To find the strain along [001] under uniaxial stress at which the uniaxial stress of MgZnSe2 (Cm) is 1.294 GPa, within 0.100 GPa, I ran a series of calculations with PBEsol in GPAW. The settings open to us are -2.4, -1.2, +1.2 and +2.4 %, and no other values can be run.

To begin with I tried -1.2 %, which gave -0.644 GPa.

The value so far was too low, and since more stretching needs more tensile stress, the next setting had to lie on the side that corrects this. I chose +1.2 %, which gave 0.662 GPa.

Drawing a straight line through the last two results puts the target at roughly +2.4 %. The closest setting I could use was +2.4 %, and there the result was 1.336 GPa.

This run, at +2.4 %, gave 1.336 GPa, which is close enough to 1.294 GPa, and so three runs were enough.